We look for the strain along [110] under uniaxial stress that brings the volume per atom of AlInCu2Te4 (I-4) to 28.26 Å³ within 0.03 Å³, calculating with PET-OMAD-S in UPET. Within this protocol, a run can be made at each of -2.4, -1.2, 0, +1.2 and +2.4 %, and at no setting outside this list.

We begin at 0 %, which yields 28.34 Å³. The present result is too high, and stretching a crystal usually gives it more volume. This points to -2.4 % as the next setting. There the value comes out at 28.07 Å³.

A straight line through the last two runs reaches the target at about -0.7 %. The nearest available setting is -1.2 %, which gives 28.21 Å³. Settings -1.2 % and 0 % are adjacent, and their results enclose the target of 28.26 Å³. Both miss it by more than the tolerance. The best available choice is -1.2 %, which gives 28.21 Å³. A straight line between the two points crosses the target near -0.7 %.

The following table gathers the runs described so far, listed in the sequence in which they were performed.

```
strain (%),volume per atom (Å³)
0,28.34
-2.4,28.07
-1.2,28.21
```